At which thickness of a film with (11-20) faces does the minimum direct gap of Ga2AsN (P3m1) reach 0.93 eV, within 0.10 eV? This is answered here by calculations with PBEsol in the unnamed plane-wave code. For this question, results exist at 3.6, 5.4, 7.2 and 9 Å only.

The first run, at 3.6 Å, gives 2.14 eV. The search began at one boundary of the settings, where the value proved too high. Moving to the only side left, it tries 7.2 Å and finds 0.75 eV.

The runs at 3.6 Å and 7.2 Å lie on either side of the target. At 5.4 Å, between them, the value is 0.99 eV. The value is within the tolerance, which completes the search after three runs.

The complete set of runs described here is given in the table that follows, in chronological order.

```
thickness (Å)  minimum direct gap (eV)
3.6                               2.14
7.2                               0.75
5.4                               0.99
```